## The biaxial strain in its plane at which ZrSeS (single layer) reaches the wanted minimum direct gap

The question was which biaxial strain in its plane brings the minimum direct gap of ZrSeS (single layer) to 1.658 eV, give or take 0.006 eV. I answered it with r2SCAN runs in VASP. The calculations can only be done at -1.5, 0, +1.5 and +3 %, so those are the values to pick from.

The starting point was 0 %, which gave 1.605 eV.

That was below the target, and one run can't show the direction. A second run at +1.5 % gave 1.641 eV.

Still short of the target, though the direction was right. I tried +3 % next. The result was 1.670 eV.

Between +1.5 % and +3 % there is no other setting. The target of 1.658 eV is between their results, yet neither is within the tolerance. So I stop here. The closest is +3 %, at 1.670 eV. Interpolating gives about +2.4 %.